**Searching crystals of two elements for a target phonon-limited resistivity at 300 K**

The search covers 9 crystals of two elements. The goal is a phonon-limited resistivity at 300 K of 3.9 μΩ cm, within 0.6 μΩ cm. One by one, candidates get an r2SCAN calculation in the unnamed code.

Past calculations have worked out the Drude plasma energy for each of these crystals. The table below collects them.

| candidate | Drude plasma energy (eV) |
|---|---|
| YMg3 (Fm-3m) | 4.70 |
| LaS (rock salt) | 5.82 |
| Pt3Ir (P4/mmm) | 7.22 |
| Cu3Ag (Cmmm) | 8.82 |
| NbNi3 (I4/mmm) | 4.25 |
| LaPt2 (cubic Laves) | 3.12 |
| ScAs (rock salt) | 2.59 |
| AlCu5 (P-62m) | 8.02 |
| NiCu2 (I4/mmm) | 6.44 |

Earlier results give a useful hint, at least for crystals of two elements. The Drude plasma energies and phonon-limited resistivities at 300 K mostly move in opposite directions. So a candidate with a higher Drude plasma energy likely has a lower phonon-limited resistivity at 300 K.

1. The first candidate is ScAs. Its phonon-limited resistivity at 300 K comes out at 17.4 μΩ cm.
2. That is too high. So the next crystal should have a higher Drude plasma energy. We pick LaS, with 5.82 eV. It gives 18.3 μΩ cm.
3. The rule of thumb fails for LaS. Its result lies further off. Clearly the Drude plasma energy is not the only factor, so the search goes on. To bring the value down, we need a higher Drude plasma energy. Cu3Ag has 8.82 eV and gives 2.4 μΩ cm.
4. A straight line through the last two results puts the target at a Drude plasma energy of about 8.54 eV. Of the crystals left, AlCu5 comes closest, at 8.02 eV. It gives 3.6 μΩ cm.

The result is within the tolerance of the target value. This crystal is the answer.